For Al3Ga5Se6S2 (P3m1), the density depends on the biaxial strain in the (0001) plane. This search finds the biaxial strain in the (0001) plane that gives a density of 4.179 g/cm³, within 0.010 g/cm³. The calculations are done with SevenNet-0+D3(BJ) in SevenNet 0.13.0. Calculations are restricted to the settings -1, 0, +1 and +2 %.

The starting setting is -1 %. The calculated value there is 4.248 g/cm³.

The current value is too high. It is known that stretching a crystal usually lowers its density. The search therefore moves to 0 %, which gives 4.176 g/cm³.

The result matches the target of 4.179 g/cm³ within the tolerance. No further runs are needed.